## Adjustment of biaxial strain in the (001) plane to meet a band gap specification for K3SiF7 (P4/mbm)

To find the biaxial strain in the (001) plane that brings the band gap of K3SiF7 (P4/mbm) to 8.65 eV (within 0.01 eV), a series of HSE06@PBE calculations was run in GPAW 26.7.0. Before these calculations, all structures were relaxed using r2SCAN. Only the following settings can be checked: -2.25, -1.5, -0.75 and 0 %.

Starting at 0 % yields 8.55 eV. Too low at the extreme setting means every candidate left lies on one side of it. The next run uses -1.5 % and returns 8.65 eV. Since this is within tolerance, the search ends after two runs.